This section searches 8 crystals that contain yttrium for one with a maximum zone-centre phonon frequency without LO shift of 773.7 cm⁻¹. A deviation of 30.0 cm⁻¹ is allowed. Each candidate is calculated separately with MACE-MPA-0 in MACE 0.3.16.

The following table gives the mean atomic mass of each candidate, which is already known.

```
candidate          mean atomic mass (u)
YInB2N4 (Cm)                      35.17
Y4CdAgHg2 (R-3m)                 122.14
YTaGe2O8 (I-4m2)                  45.26
Ba2YTaO6 (P4/mmm)                 64.05
YSc2InN4 (Pmmm)                   43.71
Y2TaNO8 (Cm)                      41.73
LiYO2 (P6_3/mmc)                  31.96
YNbO4 (P2_1/c)                    40.97
```

Earlier results for crystals that contain yttrium show a trend. Those with a higher mean atomic mass mostly have a lower maximum zone-centre phonon frequency without LO shift. We use this to guide the choice.

1. The first candidate is YInB2N4. Its maximum zone-centre phonon frequency without LO shift comes out as 1222.4 cm⁻¹.
2. Since the value is too high, the search moves to a higher mean atomic mass. The next candidate is Ba2YTaO6, with 64.05 u. It gives 771.3 cm⁻¹.

This crystal meets the target. No further candidates need to be checked.